**Finding a crystal with a target Debye temperature among crystals of space group P-6**

I ask which of 10 crystals of space group P-6 has a Debye temperature of 665.9 K, within 3.0 K, and calculate the Debye temperature one candidate at a time with PET-OMat-S in UPET.

The volume per atom of each candidate is known from earlier calculations and is listed in the table below.

```
candidate    volume per atom (Å³)
HfWN2                      11.754
Ta3Nb2VN6                  11.300
Mn3Co3AsP2                 11.844
TaV4WC6                     9.838
TaWCN                      11.467
Ti3Co3SiGe2                13.521
Sr6AlGaN6                  19.583
HfMoN2                     11.627
Ta2Nb2CrWN6                11.111
HfCrN2                     10.703
```

In earlier results for crystals of space group P-6, candidates with a larger volume per atom mostly showed a lower Debye temperature. I choose the next candidate accordingly. The first candidate is HfCrN2, for which I obtain 487.8 K. With the result below the target, I move to TaV4WC6, whose volume per atom of 9.838 Å³ is smaller. The calculation gives 665.4 K. This crystal matches the target of 665.9 K within the tolerance, so it is the one I was looking for. The search took two runs.